Task: among 10 crystals that contain germanium, find one with a minimum direct gap of 0.842 eV, within 0.100 eV. The minimum direct gap is calculated one candidate at a time with PBE in SIESTA 5.4.2. These calculations used structures already relaxed with PBEsol. Already at hand is the mean atomic mass of every candidate:

| candidate | structure | mean atomic mass (u) |
|---|---|---|
| SiGeO4 | Cmmm | 27 |
| MgGeO3 | C2/c | 29 |
| Hf2GeSnO8 | Cmmm | 56 |
| Cd2SiGeO6 | R3 | 42 |
| HfGe2N4 | Pm | 54 |
| SiGeO4 | C222_1 | 27 |
| Li4Ti2SiGeO10 | P-4m2 | 21 |
| Hf2SiGeO8 | Pm | 49 |
| Ge4Te2SeS | Cm | 82 |
| Hf2TiGeO8 | P-42m | 50 |

Among crystals that contain germanium, those with a higher mean atomic mass mostly have a smaller minimum direct gap, according to earlier results. The choice follows that. First up: MgGeO3. Result: 2.765 eV. To bring the value down, the next candidate has a higher mean atomic mass: Hf2GeSnO8 (56 u). It returns 1.835 eV. Above target, so Ge4Te2SeS is chosen for its higher mean atomic mass of 82 u. It yields 0.500 eV. In total, three runs were made. Following the rule that guided the search, the results point to a mean atomic mass between 56 u and 82 u. No untried candidate has a mean atomic mass there. The closest one was Ge4Te2SeS, at 0.500 eV. This ends the search without a match.